# A search of crystals of three elements for a given Young's modulus

The task is to find, among 10 crystals of three elements, one with a Young's modulus of 92.3 GPa ± 10.0 GPa. Candidates are calculated one after another with PET-MAD-S 1.6+D3(BJ) in UPET 0.3.1.

Before the search starts, the mean nearest-neighbour distance of the candidates is already available from earlier calculations. The values are collected here.

```
candidate          mean nearest-neighbour distance (Å)
CaMoN2 (P6_3/mmc)                               2.1949
ScAl2F9 (P4/mmm)                                1.8424
TiSi4C5 (R3m)                                   1.8903
ZnCd2Cl6 (P-3m1)                                2.5811
Al2CS (P3m1)                                    2.0256
Sc5AlN6 (C2/m)                                  2.1687
InB7N8 (Cm)                                     1.4883
MoTeSe (Pmn2_1)                                 2.5984
GaIn5Se6 (Cm)                                   2.5943
Zn4Te3Se (R3m)                                  2.5563
```

Earlier results for crystals of three elements show that those with a larger mean nearest-neighbour distance mostly have a lower Young's modulus. This guides the choice of the next candidate. Candidate 1 is Sc5AlN6, giving 403.7 GPa. Since the value is too high, the next crystal should have a larger mean nearest-neighbour distance. The choice is MoTeSe, at 2.5984 Å, and it yields 43.3 GPa. Assuming a linear relation through the last two results, the target corresponds to a mean nearest-neighbour distance of about 2.5400 Å. The remaining candidate closest to this is Zn4Te3Se, with a mean nearest-neighbour distance of 2.5563 Å, and it yields 65.4 GPa. The result lies below the target, which points to a smaller mean nearest-neighbour distance. The next candidate is CaMoN2, with 2.1949 Å, and it gives 388.4 GPa. The search is concluded at this step. Given the rule that guided it and the values obtained, the mean nearest-neighbour distance sought lies between 2.1949 Å and 2.5563 Å. Among the candidates that have not been tried, there is none in this range. For comparison, the closest result was that of Zn4Te3Se, at 65.4 GPa, after four runs in total.